Finding the strain along [11-20] under uniaxial stress that gives SiGe2Sn (P3m1) a chosen uniaxial stress

Let's find the strain along [11-20] under uniaxial stress at which the uniaxial stress of SiGe2Sn (P3m1) hits -1.1 GPa, within 0.2 GPa. We use UPET 0.3.1 with PET-MAD-S 1.6+D3(BJ) for each run. Keep in mind that runs are possible only at -2.4, -1.2, +1.2 and +2.4 %, and at no other setting.

A first run at +2.4 % gives 2.0 GPa. Here the physics tells us where to go: more stretching needs more tensile stress. Our value is too high, so we step to +1.2 % and get 1.0 GPa. A straight line through the last two runs reaches the target at about -1.3 %. The nearest setting we can use is -1.2 %, and it gives -1.1 GPa. This is close enough to -1.1 GPa, and we can stop after three runs.